The task is to find the biaxial strain in the (001) plane for which the mean nearest-neighbour distance of Ti2NbMo3 (Cmmm) equals 2.7142 Å, allowing 0.0020 Å. Runs are done with MACE-MPA-0 in MACE. Calculations are limited to the settings -2.4, -1.2, 0, +1.2 and +2.4 %.

Began at 0 % and got 2.7026 Å. Since the value is too low and one run cannot show the trend, a run at +2.4 % follows. It gives 2.6824 Å. A straight line through the last two runs reaches the target at about -1.4 %. Nearest available setting is -1.2 %, which gives 2.7142 Å. This is close enough to 2.7142 Å, so the search ends here, after three runs.